# Progress report: searching crystals that contain tellurium for a chosen density of states near the Fermi level

Which of the 14 crystals that contain tellurium reaches a density of states near the Fermi level of 0.685 states/eV per atom, within 0.020 states/eV per atom? We answer this by calculating candidates one at a time with WC in GPAW 26.7.0.

For each candidate we already know the mean atomic mass, as shown below.

```
candidate   structure  mean atomic mass (u)
MgTe2            R-3m                 93.17
Zn2TeSe         P-6m2                 84.33
CdTe        rock salt                120.00
PdTe        NiAs type                117.01
PdTe        rock salt                117.01
PtGeTeS           R3m                106.84
BeTe        NiAs type                 68.31
HgTe        rock salt                164.09
Cu2Ag2TeSe       P4mm                 91.57
Ga2TeS           R-3m                 74.78
Cd3Te2Se       I4/mmm                111.90
PdTe2       CdI2 type                120.54
Bi2TeO2        I4/mmm                115.51
LaTe        rock salt                133.25
```

We let earlier results guide the search. For crystals that contain tellurium, those with a higher mean atomic mass have mostly shown a higher density of states near the Fermi level.

1. The search begins with PdTe2, with a density of states near the Fermi level of 0.494 states/eV per atom.
2. Too low. We therefore moved to a higher mean atomic mass and took LaTe, with 133.25 u. It yields 0.684 states/eV per atom.

This is within the tolerance, so this crystal is the one sought.